Setting the pressure to reach a wanted lattice parameter c for HfTi2Pb3O9 (Cmmm)

In this exercise we ask at which pressure the lattice parameter c of HfTi2Pb3O9 (Cmmm) reaches 3.996 Å, within 0.004 Å. We answer it with r2SCAN calculations in the unnamed code. Only the settings 0, 3, 6 and 12 GPa are open to us, so we work with these.

At 0 GPa, the first calculation gives 4.023 Å. So far the result is too high. Here it helps that pressure usually shortens the lattice parameters. Following that, we move to 6 GPa, which gives 3.983 Å.

Using a linear estimate through the last two points gives about 4.0 GPa. The nearest setting is 3 GPa, and there the value is 4.003 Å. Settings 3 GPa and 6 GPa sit next to each other and bracket the target of 3.996 Å, but both results fall outside the tolerance. So there is no setting to report, only the closest one, 3 GPa, which gives 4.003 Å. Interpolating linearly between the two gives an estimate of about 4.1 GPa.